**Searching crystals of space group Cmmm for a target maximum zone-centre phonon frequency without LO shift**

Which of 13 crystals of space group Cmmm has a maximum zone-centre phonon frequency without LO shift of 331.3 cm⁻¹, within 10.0 cm⁻¹? I calculate the maximum zone-centre phonon frequency without LO shift with MACE-MPA-0+D3(BJ) in MACE, one candidate at a time. I list below the bulk modulus of each candidate, as known from earlier calculations.

```
candidate   bulk modulus (GPa)
Ba3ZrSn2O9               142.6
HfTeO4                   183.6
SrCaZr2O6                154.3
HfGeO4                   202.4
SnTeO4                   174.6
SrCaHf2O6                164.2
GeTeO4                   174.5
Ba2I2O                    19.0
SiGeO4                   258.3
Al2TeO6                  204.3
ScTaO4                   197.8
Sc3TaO7                  179.1
HfSiGe2O8                236.3
```

I chose candidates with this in mind: among crystals of space group Cmmm, earlier results show that the maximum zone-centre phonon frequency without LO shift is mostly higher where the bulk modulus is higher.

Starting with ScTaO4, I obtain a maximum zone-centre phonon frequency without LO shift of 792.9 cm⁻¹. The result is too high. I move to a lower bulk modulus and try Ba3ZrSn2O9 (142.6 GPa), which gives 708.2 cm⁻¹. Too high, so next comes Ba2I2O with a lower bulk modulus of 19.0 GPa, giving 324.9 cm⁻¹. With this result, the search is complete. This is the crystal I was after.